# Finding the right band gap among crystals of space group C2/c that contain oxygen

This search goes through 12 crystals of space group C2/c that contain oxygen looking for a band gap of 3.38 eV (tolerance 0.10 eV). Each candidate is calculated on its own, using PBE in CP2K 2026.2. Structures come from an earlier relaxation with PBEsol.

Here is the mean atomic mass for every candidate, known before the search:

| candidate | mean atomic mass (u) |
|---|---|
| RbSbO2 | 59.81 |
| Sn2TeO5 | 55.63 |
| Mg2Te3O8 | 43.03 |
| Y2GeO5 | 41.30 |
| KSbO2 | 48.21 |
| Ba2TeO5 | 60.28 |
| YNbO4 | 40.97 |
| TaAlO4 | 45.32 |
| CsSbO2 | 71.67 |
| KNaTiO3 | 26.33 |
| Cu2GeO2 | 46.34 |
| SrAl4O7 | 25.63 |

In earlier results for crystals of space group C2/c that contain oxygen, those with a higher mean atomic mass mostly showed a smaller band gap. So we lean on the mean atomic mass when choosing.

Run 1 is Ba2TeO5, and the band gap comes out as 2.44 eV. Below target. Next is KSbO2, with a lower mean atomic mass (48.21 u). Result: 1.87 eV. The result for KSbO2 goes against the guide, so there is more at play than mean atomic mass. We keep going. Since the value is too low, a lower mean atomic mass is looked for. KNaTiO3 (26.33 u) is chosen and gives 3.71 eV. Since the value exceeds the target, the next candidate is YNbO4, whose mean atomic mass is higher at 40.97 u. Its result is 3.62 eV. Too high, so we chose Mg2Te3O8, with a higher mean atomic mass of 43.03 u. It gives 3.37 eV. That settles it: this is the crystal we were looking for.